The aim was to find the biaxial strain in the (001) plane that brings the volume per atom of TiPtSiGe (Pmc2_1) to 16.82 Å³, within 0.03 Å³. I calculated it with PBE in SIESTA. The answer has to come from runs at 0, +1.5, +3 and +4.5 %, as I cannot run at any other setting.

At +4.5 %, the first run gives 17.01 Å³.

So far the value is too high. Since stretching a crystal usually gives it more volume, I moved to +3 %, which gives 16.80 Å³. This is within the tolerance, so I ended the search here.